Among 15 crystals of space group R3m, one with a maximum zone-centre phonon frequency without LO shift of 1109.6 cm⁻¹ to within 20.0 cm⁻¹ was sought. Candidates were calculated one at a time with PET-OMAD-S in UPET 0.3.1.

The table that follows gives the mean atomic mass of each candidate, known in advance.

| candidate | mean atomic mass (u) |
|---|---|
| Al3In2As5 | 68.52 |
| GaInBiAs | 117.11 |
| Zn3Pt3Ge2 | 115.83 |
| TiNbN2 | 42.20 |
| Zr3HfC3N | 62.78 |
| In3BAs2P2 | 70.88 |
| Ta5Nb3C8 | 79.97 |
| SiGe9 | 68.18 |
| VWCN | 65.20 |
| Si3Ge3Sn2 | 67.45 |
| Al3In2As3P2 | 59.73 |
| PtGe4Te2Se3 | 97.77 |
| In3AgAu2 | 141.04 |
| Li4Au2GePb | 87.69 |
| GaB4P2N3 | 21.69 |

Earlier results for crystals of space group R3m show that those with a higher mean atomic mass mostly have a lower maximum zone-centre phonon frequency without LO shift. This trend guided the choice of candidates.

To begin, Zn3Pt3Ge2 is taken, giving a maximum zone-centre phonon frequency without LO shift of 237.8 cm⁻¹.

Below target. Next is GaB4P2N3, chosen for its lower mean atomic mass (21.69 u), with the result 1112.3 cm⁻¹.

This crystal is therefore the one sought, and the search ends here.